### Finding the biaxial strain in the (0001) plane at which MgHgS2 (R3m) reaches a target mean nearest-neighbour distance

I looked for the biaxial strain in the (0001) plane that brings the mean nearest-neighbour distance of MgHgS2 (R3m) to 2.4544 Å, within 0.0010 Å, using PET-OMAD-S in UPET and trying one setting after another. Bear in mind that the calculations can be set up at -3.6, -2.4, -1.2 and 0 % and at no other settings.

My starting point was 0 %, and the result there was 2.4709 Å. The value so far was too high, and since stretching a crystal usually moves its atoms apart, the next setting had to lie on the side that corrects this. I chose -2.4 %, which gave 2.4538 Å. Since this lies within the tolerance, the search was complete after two runs.